Elastic constant C11 of crystals that contain calcium: search for a target value

The aim is a crystal among 8 crystals that contain calcium whose elastic constant C11 is 120 GPa, within 6 GPa. The elastic constant C11 is obtained with SevenNet-0 in SevenNet for one candidate after another. Below is the formation energy of each candidate, taken from earlier calculations.

| candidate | formation energy (eV/atom) |
|---|---|
| Ca2Hg3Si (R-3m) | −0.283 |
| BaCaCd2O4 (P4/mmm) | −1.749 |
| Ca2Ir3O8 (R-3m) | −1.486 |
| Ca3GeO (Pm-3m) | −1.596 |
| Ca3GeN (Pm-3m) | −0.789 |
| CaPt3PbO8 (R3m) | −1.073 |
| Ca4As2S (P3m1) | −1.107 |
| Ca2MgSO6 (Fm-3m) | −2.120 |

Among crystals that contain calcium, a higher formation energy has mostly gone with a lower elastic constant C11 in earlier results. The search uses this to pick the next candidate.

First, Ca2MgSO6 is calculated: 249 GPa.

With the value too high, the next candidate is Ca4As2S, with a higher formation energy (−1.107 eV/atom). It yields 40 GPa.

Linear estimation places the target at a formation energy near −1.495 eV/atom. Among the candidates left, Ca2Ir3O8 lies nearest, at −1.486 eV/atom, and its result is 190 GPa.

Closest result: Ca2Ir3O8, with 190 GPa. According to the results and the search rule, the wanted formation energy lies between −1.486 eV/atom and −1.107 eV/atom. None of the untried candidates has a value there.